### Finding the share of Te replaced by Se that gives ZnTe (zinc blende) the wanted volume per atom

The goal is a volume per atom of 28.4 Å³ for ZnTe (zinc blende), within 0.3 Å³. We change the share of Te replaced by Se and calculate the volume per atom with PBE+D3(BJ), using CP2K. Pick the setting from this list: 0, 25, 50 and 100 %. Other values cannot be run.

The search starts at 100 %, with a result of 22.9 Å³. The result of the first run, at an end setting, is too low. This leaves settings on one side only. So 25 % is the next choice. It gives 27.1 Å³. A linear estimate from the last two runs gives about 2 %. The nearest setting available is 0 %. There we get 28.5 Å³. We are close enough to 28.4 Å³ now, so we stop. In total we made three runs.